Calculations with PBEsol, run in Quantum ESPRESSO, are used to find the biaxial strain in the (110) plane that brings the density of Ba2NbRuO6 (P4/mmm) to 6.92 g/cm³, allowing 0.03 g/cm³ either way. Only certain settings are open to the calculations here, namely -1.5, 0, +1.5 and +3 %.

The opening run is made at 0 % and returns 7.14 g/cm³. So far the value is too high. Since stretching a crystal usually lowers its density, the next setting to try is +3 %, which gives 6.87 g/cm³. The target lies between the results at 0 % and +3 %, so the next run is at +1.5 %, between the two. It gives 7.00 g/cm³. Neither +1.5 % nor +3 % will do, although the target of 6.92 g/cm³ sits between their results. These are neighbouring settings, so nothing in between is available. The best that can be offered is +3 %, at 6.87 g/cm³, while a linear estimate places the ideal setting near +2.4 %.